The target is a mean nearest-neighbour distance of 2.367 Å for Si14GePb (P-42m), within 0.002 Å. The setting to vary is biaxial strain in the (100) plane. Each run uses PET-MAD-S 1.6 in UPET 0.3.1. The settings at which a calculation may be performed are restricted to -2, -1, 0, +1 and +2 %.

A first calculation at +1 % gives 2.396 Å. So far the result was too high. It is known that stretching a crystal usually moves its atoms apart. That pointed to 0 % as the next setting. The run gave 2.386 Å. A straight line through the last two runs reaches the target at about −1.9 %. The nearest available setting is −2 %. It gives 2.368 Å. The value is close enough to the target. No further runs are needed.

The table below lists every run. The runs appear in the order in which they were made.

\begin{tabular}{lr}
\hline
strain (\%) & mean nearest-neighbour distance (Å) \\
\hline
1 & 2.396 \\
0 & 2.386 \\
-2 & 2.368 \\
\hline
\end{tabular}